Among 9 crystals that contain zinc, which has a shear modulus of 34 GPa? We accept a deviation of 2 GPa. The shear modulus comes from MACE-MPA-0 calculations in MACE 0.3.16, one candidate at a time.

We already know the mean nearest-neighbour distances from earlier calculations. They are:

\begin{tabular}{lr}
\hline
candidate & mean nearest-neighbour distance (Å) \\
\hline
ZnCd2NiSe4 (Pm) & 2.4814 \\
SrZnSO (Cmcm) & 2.2619 \\
ZnCdO2 (P-6m2) & 2.1670 \\
Zn2SiSnO6 (R-3) & 1.9457 \\
HfTiZn2O6 (C2/m) & 1.9626 \\
ZnIn4CdO8 (F-43m) & 2.1546 \\
Mg2Zn2CoO5 (Imm2) & 2.1450 \\
Zn2Cu4GeSnSe8 (Amm2) & 2.4469 \\
TiZnCu2S4 (Pmn2\_1) & 2.3194 \\
\hline
\end{tabular}

For crystals that contain zinc, earlier results show that a larger mean nearest-neighbour distance mostly goes with a lower shear modulus. This guides the choice.

1. ZnCd2NiSe4 is tried first. Its shear modulus is 14 GPa.
2. Since the value is too low, the next candidate has a smaller mean nearest-neighbour distance. That is TiZnCu2S4, with 2.3194 Å. Its result is 22 GPa.
3. This lies below the target. We move to a smaller mean nearest-neighbour distance and pick SrZnSO (2.2619 Å). It gives 35 GPa.

That matches the target of 34 GPa. The search ends here.